Biaxial strain in the (001) plane and the band gap of MgZnAl4O8 (F-43m): locating a target value

We want the band gap of MgZnAl4O8 (F-43m) to be 4.20 eV, within 0.02 eV. The question is which biaxial strain in the (001) plane gives this. Calculations with PBE in CP2K 2026.2 answer it. Structure relaxation was done earlier, with PBEsol. A calculation is possible at 0, +1.2, +2.4 and +3.6 %, but at no other setting.

At 0 %, the first calculation gives 4.44 eV.

The first run used a setting at one end of the range, and its value is too high. Only settings on one side remain. The next run uses +2.4 %. It gives 4.21 eV. This meets the target of 4.20 eV within the tolerance. The search took two runs.